Finding a crystal with a chosen volume per atom among crystals of three elements

Target: a volume per atom of 12.820 Å³, within 0.500 Å³. Candidates: 9 crystals of three elements. I calculate them one by one with PET-OMat-S, in UPET.

The table gives the known mean atomic mass of every candidate.

```
candidate        mean atomic mass (u)
TaCuN2 (R-3m)                   68.13
HfGe5N8 (I-4)                   46.69
Li2ZnO2 (P-3m1)                 22.25
AlBSb2 (R3m)                    70.33
TiCuAg (P3m1)                   73.09
In2CdS4 (I-4)                   67.18
LaGa3Rh (I4mm)                  90.20
LaNiC2 (Amm2)                   55.41
Ti3SnO8 (Immm)                  32.53
```

Previous results for crystals of three elements link mean atomic mass and volume per atom. Those with a higher mean atomic mass mostly have a larger volume per atom, and I choose on that basis.

The first calculation, for LaNiC2, gives 13.953 Å³.

Too high. Moving to a lower mean atomic mass, the next choice is HfGe5N8 (46.69 u), which yields 12.358 Å³.

HfGe5N8 reaches 12.358 Å³, close enough to 12.820 Å³, after two runs.